### Adjusting the strain along [001] under uniaxial stress to give LaMg (CsCl type) a chosen volume per atom

Here I looked for the strain along [001] under uniaxial stress that gives LaMg (CsCl type) a volume per atom of 31.064 Å³, allowing a deviation of 0.020 Å³. All runs used PBE in SIESTA. Keep in mind that we can only run the calculations at -2, -1, 0, +1 and +2 %, so the answer has to be one of those settings.

A first run at 0 % gives 31.177 Å³.
The current result is too high, and stretching a crystal usually gives it more volume. Putting those two together, the next setting to try was −1 %. It gave 31.070 Å³.
Since this is within the tolerance, the search is finished, with two runs in total.